The aim here is to find the strain along [001] under uniaxial stress at which the Fermi velocity of TiMo (Cmmm) reaches 4.652 ×10⁵ m/s, within 0.020 ×10⁵ m/s. Calculations with WC in ABINIT provide the answer. Because runs can only be performed at -1.5, 0, +1.5 and +3 %, the question comes down to choosing among these settings.

The search begins at +3 %, where the result is 4.163 ×10⁵ m/s. Since the opening run was already at an extreme setting and fell short, the search could only move in one direction from there. It turned next to +1.5 %, which yields 4.322 ×10⁵ m/s. On a linear estimate, the target lies at about -1.6 %. The nearest setting that can be used is -1.5 %, and it gives 4.661 ×10⁵ m/s. The result sits close enough to the target to count as a hit, and the search finishes after three runs.

The table below lists every run described above, in the order in which it was carried out.

| strain (%) | mean Fermi velocity (×10⁵ m/s) |
|---|---|
| 3 | 4.163 |
| 1.5 | 4.322 |
| -1.5 | 4.661 |